PET-OMat-S calculations in UPET 0.3.1, one candidate at a time, are used to find which of 9 niobium-doped crystals that contain silicon reaches a change in volume per atom of 1.744 % within 0.070 %.

From earlier calculations, the candidates have the following distances to the site's neighbours:

\begin{tabular}{lrrr}
\hline
candidate & crystal structure & defect & mean distance to neighbours (Å) \\
\hline
HfSiC2 & R3m & Nb-doped, +2.25\% biaxial strain in the (0001) plane, cell of 28 atoms & 2.0657 \\
Si & diamond & Nb-doped, cell of 32 atoms & 2.5274 \\
ZrCo2Si2 & I4/mmm & Nb-doped, cell of 25 atoms & 2.9607 \\
TiTa2WSi4 & Pmm2 & Nb-doped, cell of 32 atoms & 2.8193 \\
TiSiC2 & R3m & Nb-doped, cell of 28 atoms & 2.0546 \\
TiNiSi2 & P4/mmm & Nb-doped, cell of 32 atoms & 2.6701 \\
W2MoSi6 & Fmmm & Nb-doped, cell of 27 atoms & 2.6478 \\
ZrTi3Mo4Si8 & C2 & Nb-doped, cell of 32 atoms & 2.8378 \\
HfSi2 & Cmcm & Nb-doped, cell of 30 atoms & 2.7618 \\
\hline
\end{tabular}

For niobium-doped crystals that contain silicon, earlier results link a larger distance to the site's neighbours mostly to a smaller change in volume per atom. This guides the selection. For Nb-doped ZrTi3Mo4Si8, the first candidate, the change in volume per atom is 0.509 %. Since the value lies below the target, we turn to Nb-doped Si, whose distance to the site's neighbours is smaller at 2.5274 Å. It gives 1.789 %. This crystal fulfils the requirement, and the search is complete after two runs.